### Which strain along [110] under uniaxial stress gives CuO (P4_2/mmc) the transverse strain we want?

At which strain along [110] under uniaxial stress does the transverse strain of CuO (P4_2/mmc) reach -0.5 %, within 0.1 %? I answer this with r2SCAN calculations in the unnamed plane-wave code. Runs are available at -2, -1, +1 and +2 % and at no other setting.

Starting at -2 %, I obtain 0.9 %. With the value too high, I look at what we know: a crystal that is stretched in one direction usually shrinks across it. This points me to -1 %, and that run gives 0.5 %.

The last step went the right way but not far enough, so I go further, to +1 %. This gives -0.5 %. This meets the target of -0.5 % within the tolerance, and the search stops.

The table below lists all the runs I have just described, in the order in which I made them.

| strain (%) | transverse strain (%) |
|---|---|
| -2 | 0.9 |
| -1 | 0.5 |
| 1 | -0.5 |